The aim is the strain along [001] under uniaxial stress giving HfTiO4 (Pc) a band gap of 3.079 eV, within 0.006 eV, found by PBEsol calculations in VASP 6.6.1. Results are available solely for -1.5, -0.75, 0, +0.75 and +1.5 %.

The search starts at +0.75 %, with 3.091 eV. This is too high, and the direction is not yet known, so a second run is made at +1.5 %, giving 3.062 eV. Neither +0.75 % nor +1.5 %, adjacent among the available settings, gives a result within the tolerance of the target value, although the target of 3.079 eV lies between them. The best available is +0.75 %, at 3.091 eV. The straight line joining the two results meets the target at about +1.06 %.